Using r2SCAN in the unnamed code, the strain along [010] under uniaxial stress was adjusted from run to run to bring the mean nearest-neighbour distance of Nb2PtIrMo4 (Pm) to 2.5576 Å, within 0.0007 Å. The available settings are limited to -1.6, -0.8, 0, +0.8 and +1.6 %.

Run 1 is at 0 % and gives 2.5639 Å.

The current value is too high, and stretching a crystal usually moves its atoms apart. The search therefore continued with -1.6 %, which produced 2.5522 Å.

A straight line through the last two runs reaches the target at about -0.86 %. The nearest available setting is -0.8 %, which gives 2.5581 Å.

This meets the target within the tolerance, and the search finished after three runs.